**Selecting among films with (10-10) faces by surface energy**

The task is to find, among 9 films with (10-10) faces, a crystal whose surface energy is 0.520 J/m² within 0.070 J/m². Each candidate is calculated in turn with PBEsol, using SIESTA.

Previous calculations supply the mean nearest-neighbour distance for all candidates. They are collected in the following table.

| candidate | crystal structure | film | mean nearest-neighbour distance (Å) |
|---|---|---|---|
| Pd(10-10) | hcp | 14.1 Å | 2.696 |
| Al2In(10-10) | CdI2 type | 13.3 Å | 2.848 |
| LiAg3(10-10) | P6_3/mmc | 9.8 Å | 2.772 |
| LaCl3(10-10) | P6_3/m | 13.2 Å | 2.904 |
| Nb2CN(10-10) | P-3m1 | 7.8 Å | 2.150 |
| KMgSb(10-10) | P6_3mc | 8.3 Å | 2.965 |
| InAlN2(10-10) | R-3m | 5.4 Å | 1.968 |
| Sc(10-10) | hcp | 11.4 Å | 3.114 |
| SrLi4P2(10-10) | R-3m | 3.7 Å | 2.465 |

Earlier results hold a useful trend for films with (10-10) faces. Their surface energies mostly fall as their mean nearest-neighbour distances rise, so a larger mean nearest-neighbour distance points to a lower surface energy, and this guides the choice.

1. The first candidate is KMgSb(10-10), with a surface energy of 0.400 J/m².
2. Below the target: the next choice is LaCl3(10-10), with a smaller mean nearest-neighbour distance of 2.904 Å, giving 0.234 J/m².
3. For LaCl3(10-10), the result lies further from the target than before. This shows that the mean nearest-neighbour distance does not determine everything. A crystal with a smaller mean nearest-neighbour distance is needed because the last value is too low. The choice falls on LiAg3(10-10) (mean nearest-neighbour distance 2.772 Å), which gives 1.109 J/m².
4. Linear estimate for the mean nearest-neighbour distance: about 2.861 Å. The nearest remaining candidate, Al2In(10-10) at 2.848 Å, gives 0.475 J/m².

That meets the tolerance. The search ends here after four runs.